Finding the strain along [1-100] under uniaxial stress that gives MgSiO3 (R32) a chosen transverse strain

Calculations in MACE 0.3.16 with MACE-MPA-0+D3(BJ) are used here. They should find the strain along [1-100] under uniaxial stress at which MgSiO3 (R32) reaches a transverse strain of −0.64 %, within 0.06 %. Each run must use one of the listed settings. These are -2.4, -1.2, +1.2 and +2.4 %.

Run one is at −1.2 %. It yields 0.32 %. Our value is too high. Because a crystal that is stretched in one direction usually shrinks across it, the search moves toward +2.4 %. That run gives −0.62 %. The result matches −0.64 % within the tolerance. We stop here.